**Worked exercise: finding the share of In replaced by Sc that gives NaInS2 (R-3m) a chosen Young's modulus**

Exercise: find the share of In replaced by Sc for which the Young's modulus of NaInS2 (R-3m) equals 75.39 GPa to within 0.70 GPa. We use PET-OMAD-S, as implemented in UPET. The calculations are limited to the settings 0, 33.3, 66.7 and 100 %.

The first run is at 0 %. It gives 72.78 GPa.
A first result below the target at the outermost setting leaves only one direction open. The search therefore turns to 33.3 % and finds 74.97 GPa.
The result agrees with the target 75.39 GPa within the tolerance. We stop after two runs.